### Selecting from films with (11-20) faces a crystal of given surface energy

To identify, among 8 films with (11-20) faces, a crystal with a surface energy of 0.5 J/m² to within 0.1 J/m², PET-MAD-S 1.6 calculations in UPET 0.3.1 are carried out for one candidate after another. For each candidate the mean nearest-neighbour distance has been computed before, and the results are set out here.

| candidate | crystal structure | film | mean nearest-neighbour distance (Å) |
|---|---|---|---|
| TiMoN2(11-20) | P-6m2 | 5.8 Å | 2.01 |
| TiTaAlC(11-20) | P6_3mc | 6.1 Å | 2.23 |
| CdAu(11-20) | WC type | 7.6 Å | 2.79 |
| SrCaF4(11-20) | R-3m | 5.9 Å | 2.33 |
| CaCuP(11-20) | P6_3/mmc | 6.0 Å | 2.45 |
| Cd2AsCl(11-20) | P3m1 | 6.7 Å | 2.55 |
| Mg3HgTe3S(11-20) | P3m1 | 11.1 Å | 2.64 |
| SrAlGe(11-20) | P-6m2 | 8.7 Å | 2.78 |

In earlier results for films with (11-20) faces, the mean nearest-neighbour distances and surface energies have mostly moved in opposite directions, a larger mean nearest-neighbour distance usually meaning a lower surface energy. The selection follows this pattern.

We begin with TiMoN2(11-20), which gives 2.4 J/m². The next candidate, Cd2AsCl(11-20), has a larger mean nearest-neighbour distance, namely 2.55 Å, since the last result was too high. Its value is 0.3 J/m². Of the candidates not yet calculated, CaCuP(11-20), with a mean nearest-neighbour distance of 2.45 Å, lies nearest to the linear estimate of 2.50 Å. It gives 1.3 J/m². The results so far, read alongside the rule that has steered the search, suggest that the desired crystal should have a mean nearest-neighbour distance between 2.45 Å and 2.55 Å. No untried candidate lies in this interval, so the search ends here after three runs, the closest result having been 0.3 J/m², for Cd2AsCl(11-20).